This section describes a search over 9 crystals that contain tantalum. The target is a bulk modulus of 160 GPa, with a tolerance of 5 GPa, and each bulk modulus is computed with PBEsol in CP2K, one candidate at a time.

The candidates and their volume per atom, as known from earlier calculations, are these:

```
candidate         structure  volume per atom (Å³)
Zr3TaC4               Pm-3m                12.180
TaAs                  P-62m                19.850
TaCo2Ir              P4/mmm                12.631
BaTaO3     cubic perovskite                13.438
TaNbPC                P-6m2                16.117
Ta2S5                  C2/m                29.164
CaTaNO2              P4/mmm                12.592
BaTaAsO2             P4/mmm                17.851
TaAl                   Cmmm                16.460
```

In crystals that contain tantalum, as earlier results show, the bulk modulus mostly decreases as the volume per atom becomes larger. This served as our guide in the search.

1. Our first candidate, BaTaAsO2, gives a bulk modulus of 130 GPa.
2. To bring the value up, we take TaNbPC, which has a smaller volume per atom (16.117 Å³). This gives 189 GPa.
3. The next candidate is chosen with a straight line through the last two results, which meets the target at a volume per atom of about 16.969 Å³. This is closest to TaAl (16.460 Å³), which gives 161 GPa.

This crystal therefore meets the requirement, which completes the search after three runs.